Finding the shear strain between [001] and [110] at which YN (rock salt) has a desired minimum direct gap

Calculations with HSE06 in the unnamed plane-wave code were used to locate the shear strain between [001] and [110] at which the minimum direct gap of YN (rock salt) came to 1.453 eV, within 0.004 eV. Only the settings 0, +1.12, +2.25 and +3.38 % were available for the calculations.

The search began at +1.12 %, which gave 1.512 eV. As the value lay above the target and its dependence on the setting was not yet known, a second point at +2.25 % was calculated. It gave 1.485 eV. A straight line through the last two runs reached the target at about +3.6 %. The nearest available setting, +3.38 %, gave 1.455 eV. This met the target of 1.453 eV within the tolerance, completing the search after three runs.

The runs were performed in the sequence given in the following table.

```
strain (%)  minimum direct gap (eV)
1.12                          1.512
2.25                          1.485
3.38                          1.455
```